Task: find which of 12 crystals of space group C2/m has a bulk modulus of 196.37 GPa, within 6.00 GPa. The bulk modulus is calculated for one candidate at a time with SevenNet-l3i5 in SevenNet. The volume per atom of each candidate is known from earlier calculations and is listed below.

<table>
<tr><th>candidate</th><th>volume per atom (Å³)</th></tr>
<tr><td>Sr2HfSnN4</td><td>14.6</td></tr>
<tr><td>Sc2AlGa3N6</td><td>10.2</td></tr>
<tr><td>Hf4ZnPt</td><td>19.8</td></tr>
<tr><td>Ge3Bi2Te3Se3</td><td>29.0</td></tr>
<tr><td>Zr2Ta2ReW</td><td>19.3</td></tr>
<tr><td>NiPdTe4</td><td>24.2</td></tr>
<tr><td>Zr6AlSb</td><td>22.0</td></tr>
<tr><td>Ca4TeCI2</td><td>30.4</td></tr>
<tr><td>Sc5Al2Sb7</td><td>25.3</td></tr>
<tr><td>Ca4AgAuO6</td><td>14.3</td></tr>
<tr><td>Co5Cu</td><td>11.0</td></tr>
<tr><td>Zn2Al2GaInO8</td><td>10.9</td></tr>
</table>

Guiding rule, from earlier results for crystals of space group C2/m: the volume per atom and the bulk modulus mostly move in opposite directions, so a larger volume per atom points to a lower bulk modulus. The search begins with Zn2Al2GaInO8, for which the result is 167.64 GPa. The value falls short of the target. Next is Sc2AlGa3N6, which has a smaller volume per atom (10.2 Å³). Result: 197.35 GPa. That matches the target of 196.37 GPa, so this crystal is the one sought. The search is complete after two runs.